The task is to find, among 14 crystals that contain arsenic, one with a band gap of 0.907 eV ± 0.090 eV. Candidates are calculated one after another with GLLB-SC in GPAW 26.7.0. Structural relaxation was not part of these runs. It had been done before, with PBE. The table gives the known mean atomic mass of all candidates.

| candidate | structure | mean atomic mass (u) |
|---|---|---|
| Al3SbAs2 | P3m1 | 59 |
| AlGa2As2P | P3m1 | 58 |
| TlAsF6 | R-3 | 49 |
| Ga8As3P5 | Pm | 59 |
| Ga4As3P | Amm2 | 67 |
| GaAlAs2 | Pmn2_1 | 62 |
| GaAlAs2 | P-4m2 | 62 |
| Ca4AsPI2 | C2/m | 65 |
| Al4SbAsP2 | Pmm2 | 46 |
| Ga3AlAs4 | P3m1 | 67 |
| Al4Ga2Sb4AsP | P3m1 | 70 |
| RuOsAs4 | P2/m | 98 |
| NaMgAs | P4/nmm | 41 |
| Ga3AsP2 | C222 | 58 |

In earlier results for crystals that contain arsenic, those with a higher mean atomic mass mostly had a smaller band gap. This trend is used to decide which candidate to try next. The first candidate is Ga3AsP2, with a band gap of 1.889 eV. Because the last result exceeds the target, Ga4As3P is taken next for its higher mean atomic mass of 67 u. Its result is 0.993 eV. The deviation is within the tolerance. The crystal sought has therefore been found after two runs.